We want the mean nearest-neighbour distance of AlGaAsN (Pmm2) to be 2.083 Å, give or take 0.001 Å. The setting we change is the strain along [100] under uniaxial stress. Each run is an LDA calculation in CP2K. Keep the available settings in mind. They are -0.75, 0, +0.75 and +1.5 %, and nothing in between.

We start at 0 %. The result is 2.079 Å.

With the value too low, we look to what we know: stretching a crystal usually moves its atoms apart. This points to +0.75 %, which gives 2.082 Å.

That falls within the tolerance. We are done after two runs.